This search goes through 12 crystals of three elements until one reaches an effective hole mass of 0.158 mₑ within 0.020 mₑ. Calculations use GLLB-SC in GPAW, one candidate at a time. Structures come from an earlier relaxation with PBE. Earlier calculations give the following values of minimum direct gap for the candidates.

```
candidate          minimum direct gap (eV)
Si5Ge6Sn (P-4m2)                     0.616
SiC5N8 (I-4)                         2.065
MgSnP2 (I-42d)                       2.409
MgBeSe2 (P6_3mc)                     4.550
NaYS2 (R-3m)                         5.159
Zn3Te2Se (Cmc2_1)                    1.648
PbTiO3 (P4mm)                        4.203
Al5InSb6 (P31m)                      1.542
Pb3TeSe2 (Immm)                      1.058
BiSbSe3 (Cc)                         1.823
Tl3BrF2 (P-6m2)                      3.938
AlB2P3 (P3m1)                        1.958
```

Among crystals of three elements, a larger minimum direct gap has mostly gone with a larger effective hole mass in earlier results. The search uses this to pick candidates.

The first candidate is Si5Ge6Sn, with an effective hole mass of 0.126 mₑ. Since the value is too low, we choose Pb3TeSe2, whose minimum direct gap is larger at 1.058 eV. The result is 0.154 mₑ. This crystal meets the target of 0.158 mₑ within tolerance, so the search stops.